## A search of crystals of four elements for a given Young's modulus

The question in this section is which of 14 crystals of four elements has a Young's modulus of 63.49 GPa, to within 2.00 GPa. The Young's modulus was calculated one candidate at a time with GFN1-xTB in tblite 0.8.0. Earlier calculations give the volume per atom for every candidate, as shown in the following table.

```json
[
  {"candidate": "TiSi4GeN8 (F-43m)", "volume per atom (Å³)": 9.330},
  {"candidate": "AlGa5As4P2 (R3)", "volume per atom (Å³)": 23.062},
  {"candidate": "Al5InAsP5 (R3)", "volume per atom (Å³)": 22.217},
  {"candidate": "AlGaInP3 (Imm2)", "volume per atom (Å³)": 23.144},
  {"candidate": "Al3BAs2P2 (Pmm2)", "volume per atom (Å³)": 19.083},
  {"candidate": "Si4Ge6SnPb (C2)", "volume per atom (Å³)": 25.234},
  {"candidate": "Al2Ga6As7P (Cm)", "volume per atom (Å³)": 23.195},
  {"candidate": "Al4As2PN (P-42m)", "volume per atom (Å³)": 18.877},
  {"candidate": "AlIn4AsP4 (Imm2)", "volume per atom (Å³)": 25.539},
  {"candidate": "Si5Ge3PbC3 (P3m1)", "volume per atom (Å³)": 17.706},
  {"candidate": "AlGa3SbAs3 (Amm2)", "volume per atom (Å³)": 24.636},
  {"candidate": "Al2InAsP2 (Cm)", "volume per atom (Å³)": 22.878},
  {"candidate": "In5AsP3N (Cm)", "volume per atom (Å³)": 24.605},
  {"candidate": "Al4SbAs2P (P-42m)", "volume per atom (Å³)": 22.375}
]
```

For crystals of four elements, earlier results suggest that a larger volume per atom usually goes with a lower Young's modulus. This trend helped to decide which candidate to try next.

1. The search started with AlGa3SbAs3, giving a Young's modulus of 66.75 GPa.
2. The value is above the target, so the next candidate has a larger volume per atom. This is Si4Ge6SnPb (25.234 Å³), which gives 75.94 GPa.
3. This is further from the target than before, despite the volume per atom of Si4Ge6SnPb, so the volume per atom alone cannot guide the search. I carried on nonetheless. Since the result is too high, I moved to AlIn4AsP4, whose volume per atom is larger at 25.539 Å³, and this gives 62.47 GPa.

This lies close enough to the target of 63.49 GPa, so the search ended with this crystal after three runs.